Which of 13 crystals that contain tungsten has a mean nearest-neighbour distance of 2.1306 Å, within 0.0200 Å? Candidates are calculated one at a time with MACE-MPA-0 in MACE 0.3.16.

The table gives the known mean atomic mass for every candidate.

| candidate | structure | mean atomic mass (u) |
|---|---|---|
| HfW2 | cubic Laves | 182.1 |
| Fe3W | Cu3Au type | 87.8 |
| Nb2W3C2N3 | P-6m2 | 80.3 |
| PtW3 | Pm-3n | 186.7 |
| WMo2Si6 | C222 | 60.5 |
| TaW2B6 | R-3m | 68.2 |
| Ta2WSi4Ge | Pmm2 | 91.3 |
| Al2FeCo4W | R-3m | 66.2 |
| AlGaW6 | Pm-3 | 150.0 |
| ReW3 | Pm-3n | 184.4 |
| TiWSi2 | Imm2 | 72.0 |
| VCrWN3 | P3m1 | 54.8 |
| Co3W | P6_3/mmc | 90.2 |

Earlier results are available for crystals that contain tungsten. They show that the mean nearest-neighbour distance mostly rises with the mean atomic mass, so a higher mean atomic mass points to a larger mean nearest-neighbour distance. This guides the selection. The first calculation, for TiWSi2, gives 2.5473 Å. The result is above the target. A lower mean atomic mass is chosen next: VCrWN3, with 54.8 u, which gives 2.0692 Å. From a straight line through the last two results, the target lies at a mean atomic mass of about 57.0 u. The next candidate is WMo2Si6, with 60.5 u. Its result is 2.5441 Å. The search ended without a match after three runs. Based on the results so far and the search rule, the sought crystal should have a mean atomic mass between 54.8 u and 60.5 u. None of the untried candidates falls in this range. The closest result was that of VCrWN3, with 2.0692 Å.